Target for Zn2CdHgS4 (P3m1): a minimum direct gap of 0.83 eV, within 0.01 eV. I vary the pressure and calculate each setting with PBE in VASP 6.6.1. Runs are possible at 0, 2, 4, 6 and 8 GPa only, so I have to work with those points.

Starting point: 0 GPa, giving 0.67 eV.

My first run was at one end of the range of settings, and its value came out too low. That leaves only settings on one side, so I ran 2 GPa next. It gives 0.74 eV.

Taking the last two points as a straight line puts the target at roughly 4.6 GPa, so I go to 4 GPa, the nearest setting. It gives 0.79 eV.

A straight line through the last two runs reaches the target at about 5.6 GPa. The nearest available setting is 6 GPa, which gives 0.83 eV.

6 GPa meets the target: 0.83 eV, after four runs.

For reference, here are all the runs, in the order I ran them.

| pressure (GPa) | minimum direct gap (eV) |
|---|---|
| 0 | 0.67 |
| 2 | 0.74 |
| 4 | 0.79 |
| 6 | 0.83 |